At which biaxial strain in its plane does the film height of Cu2WS4 (single layer) come to 2.512 Å, within 0.008 Å? This is determined below with PBEsol in VASP. The settings considered here are restricted to 0, +1, +2 and +4 %.

An initial run is made at 0 % and results in 2.577 Å. Since the result at the outermost setting already exceeded the target, only settings on one side were left. The calculation was then repeated with +2 %, which gave 2.532 Å.

The last step went in the right direction but not far enough, so +4 % is tried next. It gives 2.490 Å. The search therefore ends without a suitable setting. Although 2.512 Å is bracketed by the results for +2 % and +4 %, neither is close enough. +2 % comes nearest, giving 2.532 Å. By linear interpolation, the target would be reached at about +3.0 %.

For reference, the runs discussed above are collected in the table below in the sequence in which they were carried out.

\begin{tabular}{lr}
\hline
strain (\%) & height (Å) \\
\hline
0 & 2.577 \\
2 & 2.532 \\
4 & 2.490 \\
\hline
\end{tabular}